Which of 10 films with (010) faces has an ionisation energy of 4.4 eV within 0.1 eV? The ionisation energy is calculated with PBEsol in VASP, one candidate at a time. The band gap of each candidate, known from earlier calculations, is listed below.

| candidate | crystal structure | film | band gap (eV) |
|---|---|---|---|
| AlAgO2(010) | Pna2_1 | 3.4 Å | 1.6 |
| La2S2O(010) | Pnma | 6.1 Å | 2.0 |
| Al2SiGeO7(010) | Cm | 7.8 Å | 2.9 |
| Bi3SbTe3S3(010) | Cm | 4.2 Å | 1.7 |
| GePbSeS(010) | Pmn2_1 | 11.5 Å | 0.6 |
| PbCl2(010) | Pnma | 6.7 Å | 2.7 |
| CsBaI3(010) | Pnma | 5.2 Å | 4.1 |
| K2BiSbTe4(010) | C2/m | 8.9 Å | 1.2 |
| HfSnO4(010) | Cmmm | 10.2 Å | 1.3 |
| SiGe(010) | Cm | 5.9 Å, H-capped | 1.3 |

For films with (010) faces, earlier results indicate that the ionisation energy is mostly higher where the band gap is larger. This guides the choice.

1. For the first candidate, Al2SiGeO7(010), the ionisation energy is 7.4 eV.
2. Since the result is too high, we turn to a smaller band gap and take GePbSeS(010) (0.6 eV). It gives 3.6 eV.
3. A linear estimate from the last two results places the target at a band gap of about 1.1 eV. The closest remaining candidate is K2BiSbTe4(010), at 1.2 eV, which gives 4.4 eV.

It is thus the crystal sought, identified after three runs.